Searching crystals that contain gallium for a target effective hole mass

Which of 8 crystals that contain gallium has an effective hole mass of 0.09 mₑ, within 0.02 mₑ? We compute the effective hole mass one candidate at a time with rev-vdW-DF2 in CP2K. The geometries come from an earlier PBE relaxation. From earlier calculations, the candidates have the following band gaps:

| candidate | band gap (eV) |
|---|---|
| Ga5InN6 (R3) | 1.10 |
| Al3GaAs3N (Cm) | 0.55 |
| AlGa2BN4 (Cm) | 2.64 |
| Ga3As2P (Cm) | 0.40 |
| Sc3AlGa2B2N8 (C2) | 2.40 |
| Al2Ga2As3N (C2) | 0.31 |
| Ga4P3N (P-4m2) | 0.41 |
| Al3GaIn2P2N4 (P1) | 1.34 |

Following earlier results for crystals that contain gallium, in which a larger band gap mostly came with a larger effective hole mass, the choice is made accordingly.

We start with Ga5InN6, which gives 0.33 mₑ. Since the value is too high, we pick Al3GaAs3N with its smaller band gap (0.55 eV) and obtain 0.22 mₑ. Above the target, hence Al2Ga2As3N next, whose band gap of 0.31 eV is smaller. Result: 0.11 mₑ. The result is within tolerance, so this is the crystal sought, and the search ends after three runs.